# Search for the share of Ga replaced by B that gives GaP (zinc blende) a target maximum zone-centre vibration frequency

The question is at which share of Ga replaced by B the maximum zone-centre vibration frequency of GaP (zinc blende) reaches 343 cm⁻¹, within 20 cm⁻¹. Calculations with PBE in Quantum ESPRESSO answer it. Runs are possible only at the following settings: 0, 25, 75 and 100 %.

At 75 %, the first run gives 698 cm⁻¹. The value is too high. A single run cannot show the direction. So a second run is made at 0 %, giving 349 cm⁻¹. The target of 343 cm⁻¹ is met within the tolerance. The search stops here.